Among 11 crystals that contain rubidium, one is sought whose band gap equals 4.830 eV to within 0.200 eV. Candidates are calculated one by one with r2SCAN in VASP. Earlier calculations provide the following formation energy for the candidates.

```
candidate             formation energy (eV/atom)
CsRbPtI6 (F-43m)                          -1.107
Rb2GeF6 (Fm-3m)                           -3.006
CsRbBr2 (P-3m1)                           -2.073
Rb2Au2I5Cl (Cm)                           -0.976
Rb6SbPTe8 (Amm2)                          -0.793
RbZnCO3F (P-6m2)                          -1.803
Rb2PdC2 (P-3m1)                           -0.095
RbKSr2Cl6 (Cmmm)                          -2.555
RbCdBr3 (P6_3mc)                          -1.548
Cs3RbLi2In2I12 (R3m)                      -1.394
CsRbO2 (Imm2)                             -1.164
```

Among crystals that contain rubidium, a higher formation energy has mostly gone with a smaller band gap in earlier results. The choice of candidates follows this.

Rb6SbPTe8 is calculated first and gives a band gap of 0.648 eV. This is too low, so a crystal with a lower formation energy is next: RbKSr2Cl6, with -2.555 eV/atom. It gives 5.504 eV. A straight line through the last two results puts the target at a formation energy of about -2.310 eV/atom. Of the remaining candidates, CsRbBr2 is nearest, with -2.073 eV/atom. It gives 4.844 eV. The target was 4.830 eV. This crystal meets it within the tolerance, so the search stops here.